The goal is a lattice parameter c of 7.300 Å for Ta3Si5 (P4/mmm), within 0.007 Å. We vary the pressure and calculate each setting with PET-OMat-S in UPET. Only 0, 5, 10 and 15 GPa are available as settings for the runs.

Our first run uses 0 GPa and returns 7.440 Å. With the value too high, we turn to 5 GPa, because pressure usually shortens the lattice parameters. This run gives 7.371 Å. A straight line through the last two runs reaches the target at about 10.1 GPa. The nearest available setting is 10 GPa, which gives 7.328 Å. The linear estimate from the last two runs points to about 13.3 GPa, so we run the nearest setting, 15 GPa, and get 7.300 Å. That is within the tolerance, so no further runs are needed.